In this section, 9 crystals that contain tantalum were searched for one with a volume per atom of 16.479 Å³ to within 0.200 Å³. The runs were made one after another with PBE in VASP. Already known for all candidates was the mean atomic mass, as shown in the following table.

```
candidate	mean atomic mass (u)
TaNbS5 (Cm)	62
HfTa6SiC4 (P-6m2)	112
TaV4RuO12 (Cmmm)	38
MgHfTa2O8 (P2)	58
TaW (Cmmm)	182
Ta4Al3Co8Ag (I4/mmm)	87
Ta2NbMn8Al (P3m1)	77
TaWC2 (P-3m1)	97
Ta10Si3Ge3 (Fmm2)	132
```

In choosing among the candidates, use was made of earlier results for crystals that contain tantalum: those with a higher mean atomic mass had mostly shown a larger volume per atom.

The search began with MgHfTa2O8, which gave 11.838 Å³.

Too low a value led to TaWC2, whose mean atomic mass of 97 u was higher. The calculation gave 11.159 Å³.

Contrary to the rule of thumb, TaWC2 gave a value further from the target. The mean atomic mass was thus not the only factor, and the search continued. Since the result was too low, the search moved to Ta10Si3Ge3, a crystal with a higher mean atomic mass of 132 u. Its value was 16.436 Å³.

With this, the crystal in question had been found, and the search concluded.